**Comparing crystals of space group I-4m2 against a target elastic constant C44**

Calculations with GFN1-xTB, run in tblite, are made one candidate at a time to find which of 9 crystals of space group I-4m2 reaches an elastic constant C44 of 41.34 GPa, within 0.30 GPa. For each candidate, the mean nearest-neighbour distance is already available from earlier calculations.

| candidate | mean nearest-neighbour distance (Å) |
|---|---|
| Ga5As4P | 2.48 |
| Ga5SbAs4 | 2.52 |
| Si4SnC5 | 1.94 |
| Al3As2P | 2.40 |
| Al3Ga2As4N | 2.32 |
| Al2InP3 | 2.44 |
| Si2Ge3Sn | 2.48 |
| Al2In3P5 | 2.49 |
| Ge4Sn | 2.54 |

For crystals of space group I-4m2, earlier results suggest that the mean nearest-neighbour distance and the elastic constant C44 tend to move in opposite directions. Candidates with a larger mean nearest-neighbour distance are therefore expected to have a lower elastic constant C44. For Si4SnC5, the first candidate, the calculated elastic constant C44 is 142.02 GPa. To bring the value down, the search moves to a larger mean nearest-neighbour distance. With 2.48 Å, Ga5As4P is chosen, and it gives 37.23 GPa. Since the value is too low, we turn to Al2InP3, with a smaller mean nearest-neighbour distance of 2.44 Å. The result is 39.92 GPa. Next comes Al3As2P, whose mean nearest-neighbour distance of 2.40 Å is closest to the linear estimate of 2.42 Å. Its result is 41.22 GPa. The result is close enough to 41.34 GPa, so this crystal is the one the search was looking for.